## Which of the sheets that contain bromine has the wanted minimum direct gap

Task: among 11 sheets that contain bromine, find one with a minimum direct gap of 2.30 eV, within 0.06 eV. The minimum direct gap is calculated one candidate at a time with rVV10 in the unnamed plane-wave code. Known from earlier calculations, the mean nearest-neighbour distance values of the candidates are as follows.

| candidate | form | mean nearest-neighbour distance (Å) |
|---|---|---|
| GeSnI2Br2 | 3 layers | 2.975 |
| Al2Bi2As3Br3 | single layer | 2.534 |
| BiBrO | 2 layers | 2.652 |
| GePbI2Br2 | single layer | 2.989 |
| NbBr2O | 2 layers | 2.258 |
| PbBr2 | 4 layers | 3.083 |
| In2Bi2As3Br3 | single layer | 2.765 |
| MoTe4Br | single layer | 2.818 |
| InBiI2Br4 | single layer | 2.832 |
| Ge2BrN | 2 layers | 2.200 |
| Ga2Bi2As3Br3 | single layer | 2.586 |

Earlier results for sheets that contain bromine show that a larger mean nearest-neighbour distance mostly goes with a larger minimum direct gap. This guides the choice.

Starting with NbBr2O gives 0.96 eV. The last result is below the target, so the search moves to a larger mean nearest-neighbour distance. MoTe4Br, with 2.818 Å, gives 1.02 eV. To bring the value up, the next candidate has a larger mean nearest-neighbour distance: PbBr2 (3.083 Å). It returns 2.32 eV. The search ends here, after three runs. This crystal is the one sought.